**A search among point defects in crystals that contain aluminium for a given substitution energy**

The question here is which of 11 point defects in crystals that contain aluminium has a substitution energy of 7.5 eV, within 0.3 eV, where the substitution energy is calculated with r2SCAN in VASP 6.6.1 one candidate at a time. Below is the change in volume per atom of every candidate as obtained in earlier calculations.

| candidate | crystal structure | defect | change in volume (%) |
|---|---|---|---|
| Al5GaAs6 | Pmm2 | P-doped, cell of 24 atoms | -0.94 |
| ScAl2InS6 | R3 | Ge-doped, cell of 40 atoms | 0.92 |
| Al5GaN6 | P31m | Si-doped, cell of 36 atoms | 4.91 |
| AlGa2InO6 | R3 | Cd-doped, cell of 40 atoms | 2.81 |
| Al4GaInAs6 | C222 | Sn-doped, cell of 24 atoms | 2.41 |
| AlIr | CsCl type | Co-doped, cell of 32 atoms | -0.70 |
| YAl2 | cubic Laves | Sn-doped, cell of 24 atoms | 1.35 |
| Al2PN | R-3m | Se-doped, cell of 28 atoms | 1.98 |
| Al6O | R-3m | F-doped, cell of 28 atoms | 1.10 |
| AlCdAsSe | R3m | Ga-doped, cell of 28 atoms | 0.07 |
| Al2In2AsP3 | Pm | Si-doped, cell of 32 atoms | -0.22 |

For point defects in crystals that contain aluminium, earlier results suggest that the change in volume per atom and the substitution energy mostly rise together, so those with a larger change in volume per atom tend to have a higher substitution energy. This guides the choice. The first candidate is F-doped Al6O, and its substitution energy comes out as 1.7 eV. Because the result is too low, we choose Si-doped Al5GaN6 next, whose change in volume per atom of 4.91 % is larger. Its value is 8.4 eV. Because the result is too high, we choose Cd-doped AlGa2InO6 next, whose change in volume per atom of 2.81 % is smaller. Its value is 7.6 eV. This is the crystal we were looking for, so the search ends here, after three runs.